### Tuning the lattice parameter c of MgMn6Ga3As3 (P-6m2) by share of Ga replaced by Al

For MgMn6Ga3As3 (P-6m2), we need the share of Ga replaced by Al at which its lattice parameter c comes to 8.338 Å within 0.002 Å. We find it with PBE runs in VASP. Any run has to use one of 0, 33.3, 66.7 and 100 %.

Starting at 33.3 %, the calculation yields 8.308 Å. The value is below the target. With only one point, the direction is unclear, so we try 0 % and get 8.291 Å. The linear estimate from the last two runs is about 92 %. At 100 %, the nearest setting available, the result is 8.338 Å. Since this falls within the tolerance, no further run is needed.